We're looking among 12 crystals that contain silicon for one with a transverse speed of sound of 1.6 km/s, to within 0.1 km/s. We work through them one by one, using SevenNet-l3i5 in SevenNet.

Let's start from what we have: the mean nearest-neighbour distance of every candidate, known from earlier calculations.

\begin{tabular}{lr}
\hline
candidate & mean nearest-neighbour distance (Å) \\
\hline
NiRu5Si3Ge3 (Imm2) & 2.5503 \\
MgBeSi2As4 (I-4) & 2.3598 \\
Zr2HfSiO8 (Cmmm) & 1.9391 \\
HfTi2SiO8 (Pmmm) & 1.9230 \\
CeYCu4Si2Ge2 (P4mm) & 2.5330 \\
Si7C (Pmm2) & 2.1512 \\
Na4SiGeS4O2 (Cm) & 2.1525 \\
La2FeSiO6 (P-1) & 1.9646 \\
Co3IrSi3Ge (R3) & 2.3390 \\
Ni6IrRuSi6Ge2 (R3) & 2.3489 \\
SiGeSn2O8 (Pmmm) & 1.8991 \\
SiCO4 (F-43m) & 1.4071 \\
\hline
\end{tabular}

Here's a helpful pattern: among crystals that contain silicon, the mean nearest-neighbour distance and the transverse speed of sound tend to move in opposite directions. A larger mean nearest-neighbour distance mostly means a lower transverse speed of sound. Starting with MgBeSi2As4, the result is 2.6 km/s. Too high. Next is NiRu5Si3Ge3, whose mean nearest-neighbour distance is larger at 2.5503 Å, and it gives 1.6 km/s. This crystal fits, and the search ends after two runs.